In this example we ask which of 13 crystals that contain oxygen has an elastic constant C11 of 395 GPa, within 9 GPa. The elastic constant C11 is calculated for one candidate at a time, using LDA in VASP. The table below lists the volume per atom of each candidate, as known from earlier calculations.

```json
[
  {"candidate": "ScZnInO4", "structure": "R3m", "volume per atom (Å³)": 12.23},
  {"candidate": "ScAlCu2O4", "structure": "P-3m1", "volume per atom (Å³)": 10.95},
  {"candidate": "AlInO3", "structure": "R3c", "volume per atom (Å³)": 9.95},
  {"candidate": "BaTiO3", "structure": "cubic perovskite", "volume per atom (Å³)": 12.23},
  {"candidate": "AlAuO2", "structure": "R-3m", "volume per atom (Å³)": 10.81},
  {"candidate": "SnPbBi2O6", "structure": "R3", "volume per atom (Å³)": 15.08},
  {"candidate": "Sr2TiMnO6", "structure": "P4/mmm", "volume per atom (Å³)": 10.97},
  {"candidate": "ScAlO3", "structure": "R3c", "volume per atom (Å³)": 9.50},
  {"candidate": "LaScO3", "structure": "P-6m2", "volume per atom (Å³)": 17.87},
  {"candidate": "CdO", "structure": "zinc blende", "volume per atom (Å³)": 15.76},
  {"candidate": "PbGeO3", "structure": "cubic perovskite", "volume per atom (Å³)": 11.04},
  {"candidate": "Li2O", "structure": "antifluorite", "volume per atom (Å³)": 7.61},
  {"candidate": "ZrTiSn2S2O4", "structure": "I4mm", "volume per atom (Å³)": 16.34}
]
```

For crystals that contain oxygen, earlier results suggest a simple rule: where the volume per atom is larger, the elastic constant C11 is mostly lower. We let this rule guide the search.

1. We begin with LaScO3. Its elastic constant C11 comes out as 164 GPa.
2. Since the value is too low, the next candidate should have a smaller volume per atom. We take AlAuO2 (10.81 Å³) and find 341 GPa.
3. From a straight line through the last two results we estimate a volume per atom of about 8.66 Å³. The best match among the remaining crystals is ScAlO3 (9.50 Å³), for which we find 407 GPa.
4. Assuming a straight line through the two most recent points, the target should correspond to a volume per atom of about 9.74 Å³. We therefore calculate AlInO3, whose volume per atom of 9.95 Å³ is closest, and obtain 400 GPa.

Since the value lies within the tolerance, this is the crystal we set out to find. In total the search required four runs.